## Strain along [0001] under uniaxial stress needed for a chosen mean nearest-neighbour distance in BeO (wurtzite)

We looked for the strain along [0001] under uniaxial stress at which the mean nearest-neighbour distance of BeO (wurtzite) comes to 1.637 Å, allowing a tolerance of 0.001 Å. Each run used PBEsol in Quantum ESPRESSO. Calculations are available only at the following settings: -3.6, -2.4, -1.2 and 0 %.

Starting from 0 %, the first result is 1.642 Å. The value so far is too high. Since stretching a crystal usually moves its atoms apart, the next setting to try is -1.2 %, which gives 1.636 Å. With 1.636 Å at -1.2 %, the target of 1.637 Å is met. In total the search used two runs. By interpolation between the runs, the value would equal 1.637 Å at roughly -1.00 %.